Tuning the minimum direct gap of Zr2HfTiO8 (C222) by biaxial strain in the (010) plane

The biaxial strain in the (010) plane at which the minimum direct gap of Zr2HfTiO8 (C222) equals 3.191 eV within 0.040 eV is sought. Calculations are carried out with PBEsol in VASP. Only the settings -3, -1.5, 0, +1.5 and +3 % are available for runs.

The search is started at 0 %, where 2.993 eV is found.

With the value too low and the direction unknown, the next run is placed at +1.5 %, where 2.821 eV is found.

A linear estimate places the target at about -1.7 %. Since -1.5 % is the nearest setting available, the next run is made there, with a result of 3.185 eV.

This result is accepted as within the tolerance, and the search is concluded.